To find which of 13 crystals of space group P3m1 reaches a Young's modulus of 101.48 GPa within 10.00 GPa, calculations with PET-MAD-S 1.6 in UPET are made candidate by candidate. Listed below is the mean nearest-neighbour distance of each candidate, taken from earlier calculations.

```
candidate     mean nearest-neighbour distance (Å)
Mg4TeSeS2                                  2.5124
AlGaIn4P6                                  2.4573
Al2InSbP2                                  2.4341
Zn2BeSeS2                                  2.2403
WMoC                                       2.1111
MgZn5Hg2Te8                                2.6867
Ta2Nb2CN3                                  2.2218
Mg3Hg3Te4Se2                               2.7325
Ta2W2MoN5                                  2.1749
Ca2BiCl                                    2.9001
Al2BiAs                                    2.5460
Ga3As2P                                    2.4063
MgZrN2                                     2.0804
```

The choice is guided by earlier results for crystals of space group P3m1: in these, a larger mean nearest-neighbour distance mostly comes with a lower Young's modulus.

First comes Mg3Hg3Te4Se2, with a Young's modulus of 36.76 GPa. That is too low, so a crystal with a smaller mean nearest-neighbour distance comes next: Al2BiAs, whose mean nearest-neighbour distance is 2.5460 Å. It gives 74.88 GPa. Linear estimation from the last two results suggests a mean nearest-neighbour distance of about 2.4159 Å. Nearest among those left is Ga3As2P, with 2.4063 Å, which gives 106.55 GPa. Since this is within the tolerance of the target value, this crystal is the one that was looked for, found after three runs.